**A search among crystals of three elements for a given Young's modulus**

The aim is to find, among 10 crystals of three elements, one whose Young's modulus is 84.12 GPa within 7.00 GPa. Candidates are done one at a time, with SevenNet-l3i5 in SevenNet. The volume per atom of each candidate is known from earlier calculations. The table lists it.

```
candidate,structure,volume per atom (Å³)
Sc2Zn3O6,R3m,12.59
InRuSn4,I4/mcm,23.78
Lu3In2P5,C2/m,21.21
Ge4Sn5Pb,R3m,31.49
NbAlN2,P-6,10.96
ZrMoN2,P-6m2,11.33
Al2SbP,R3m,25.24
Ti2Co3Ir3,R-3m,13.36
CdFe5O8,F-43m,11.93
NbGaC2,P6_3mc,13.16
```

Earlier results on crystals of three elements give a trend. Where the volume per atom is larger, the Young's modulus is mostly lower. The choice of candidate follows it. The search starts with Al2SbP. The result is 71.66 GPa. The value is too low. So the next pick is InRuSn4, whose volume per atom is smaller, at 23.78 Å³. It gives 35.68 GPa. The result for InRuSn4 moved away from the target, against the rule of thumb. So the volume per atom is not all that counts. The search goes on. Since the value is too low, a smaller volume per atom is needed. Lu3In2P5, with 21.21 Å³, gives 82.33 GPa. This crystal matches the target. The search ends after three runs.